### Selection of a crystal with a given minimum direct gap from a set of films that contain bromine

Among 11 films that contain bromine, the one with a minimum direct gap of 5.239 eV, within 0.200 eV, is sought. The minimum direct gap is calculated for one candidate at a time with PBEsol in GPAW. The candidates are listed below together with their mean nearest-neighbour distance, taken from earlier calculations.

```
candidate          crystal structure                    film  mean nearest-neighbour distance (Å)
Cs2Ga2Br3Cl3(110)               Fmm2                  15.0 Å                                 2.70
Hg2PBr(11-20)                    R3m                   4.3 Å                                 2.48
AgBi2S3Br(010)                P2_1/m                   8.0 Å                                 2.56
In2IBr(010)                     Amm2                  11.6 Å                                 3.02
Na2BrCl(110)                  P4/mmm                   5.8 Å                                 2.81
NaBr(001)                  rock salt                  11.8 Å                                 2.93
RbZnBr3(10-10)              P6_3/mmc                  12.7 Å                                 2.77
CaBrCl(111)                        –  8 Å, Br at the surface                                 2.90
NaAsBrF5(001)                      –  8 Å, Br at the surface                                 1.91
BaBr2(001)                      Pnma                   4.9 Å                                 3.18
CsSrBr3(001)                    Pnma                  12.1 Å                                 3.08
```

Earlier results for films that contain bromine show that those with a larger mean nearest-neighbour distance mostly have a larger minimum direct gap. This was used to guide the choice of candidates.

For Cs2Ga2Br3Cl3(110), the first candidate, the minimum direct gap is calculated to be 1.142 eV.

Since the value is too low, the search moves to a larger mean nearest-neighbour distance. For BaBr2(001), with 3.18 Å, 5.146 eV is obtained.

As this value lies within the tolerance of the target, the search among the crystals was concluded with this candidate.